Which share of Sc replaced by Al brings the lattice parameter c of Sc3InN4 (Pmmm) to 6.15 Å within 0.02 Å? r2SCAN runs in the unnamed code decide it. The settings are limited to 0, 33.3, 66.7 and 100 %.

Run 1, at 0 %, gives 6.40 Å.

Too high at the first run, which used the outermost setting. The next run therefore uses 66.7 % and gives 6.15 Å. This is within tolerance, and the search ends after two runs.